Tuning the strain normal to the plane of TaP (I4_1md) by biaxial strain in the (100) plane

At which biaxial strain in the (100) plane does the strain normal to the plane of TaP (I4_1md) come to -1.372 %? The answer is found by calculations with LDA in GPAW 26.7.0. A deviation of up to 0.300 % is accepted. The available settings are limited to -3, -1.5, +1.5 and +3 %.

Run one uses -3 %. It yields 2.852 %. The value so far is too high. Since a crystal that is stretched in a plane usually gets thinner across it, the next setting is taken from the side this points to. That setting is -1.5 %. It gives 1.368 %. The last two results define a straight line. This line meets the target at about +1.3 %. The next run uses the nearest setting, +1.5 %, and gives -1.319 %. The target of -1.372 % is met at +1.5 %, with -1.319 %.